This search aims to find which of 11 crystals that contain ruthenium reaches a Debye temperature of 307 K, to within 7 K. The calculations use SevenNet-l3i5 in SevenNet 0.13.0, one crystal after another.

Each candidate's mean nearest-neighbour distance has been calculated before, and those values are collected below.

```
candidate	mean nearest-neighbour distance (Å)
Al3CoNiRu (P-3m1)	2.493
Cd2Ru2O7 (Fd-3m)	2.021
TiRu (CsCl type)	2.671
PdRu (P-3m1)	2.690
Co3Ni2Ru (P-3m1)	2.483
FeRuSiP (Pm)	2.310
Al4CuRu (I422)	2.564
CoNi2Ru (Cc)	2.479
MgRuO3 (R-3)	2.023
Co2RuMo (P4/mmm)	2.599
RuSi3O8 (Immm)	1.810
```

Past results for crystals that contain ruthenium suggest that a larger mean nearest-neighbour distance mostly comes with a lower Debye temperature. The search leans on that tendency when picking candidates.

The calculation begins with TiRu and returns 388 K. The value lies above the target. A larger mean nearest-neighbour distance is needed, and PdRu, with 2.690 Å, gives 309 K. The result sits close enough to the target to settle the matter, and the search ends with this crystal after two runs.